Which of the crystals with the zinc-blende structure has the wanted lattice parameter a?

The task is to find, among 11 crystals with the zinc-blende structure, one with a lattice parameter a of 5.94 Å, within 0.08 Å. Candidates are calculated one after another with PET-MAD-S 1.6 in UPET 0.3.1. For all candidates, the mean atomic mass is known in advance:

| candidate | mean atomic mass (u) |
|---|---|
| BiTe | 168.29 |
| SiGe | 50.36 |
| BiAs | 141.95 |
| ZnO | 40.69 |
| MgSe | 51.64 |
| PbTe | 167.40 |
| CuS | 47.80 |
| InSi | 71.45 |
| NbP | 61.94 |
| AgSe | 93.42 |
| HgSe | 139.78 |

Earlier results for crystals with the zinc-blende structure show that those with a higher mean atomic mass mostly have a larger lattice parameter a, and we use this to guide the choice.

Starting with CuS, we obtain 5.17 Å.

The result is too low. Going to a higher mean atomic mass leads us to AgSe (mean atomic mass 93.42 u), with a result of 5.90 Å.

This matches the target of 5.94 Å within the tolerance, so this crystal is the one we were looking for, found after two runs.